**A search among crystals that contain zinc for a chosen formation energy**

The question was which of 11 crystals that contain zinc has a formation energy of −0.596 eV/atom, within 0.040 eV/atom. The formation energy had to be calculated with PBE+D3(BJ) in CP2K for one candidate at a time.

For all candidates the mean atomic mass was already available, as follows:

```
candidate          mean atomic mass (u)
Zn4SiGeSn2N8 (P1)                    44
MgZnH4O4 (C2/m)                      16
ZnCdTeSe (R3m)                       96
ZnPbAsI (Pmm2)                      119
ZnSnAs2 (P-4m2)                      83
ZnSiN2 (R3m)                         30
Zn3Cd3HgSe7 (R3m)                    92
ZnCdTe2 (P3m1)                      108
ZnCd2Se3 (I-4m2)                     88
ZnPbTe2 (P-4m2)                     132
ZnSn3O4 (I4mm)                       61
```

The search was guided by a trend seen in earlier results for crystals that contain zinc, namely that a higher mean atomic mass mostly comes with a higher formation energy.

The search began with Zn3Cd3HgSe7, which gave −0.507 eV/atom. This value is too high. A lower mean atomic mass was called for, so I chose ZnCd2Se3, at 88 u, which gave −0.579 eV/atom. This result, −0.579 eV/atom for ZnCd2Se3, is within the tolerance, so the search ended after two runs.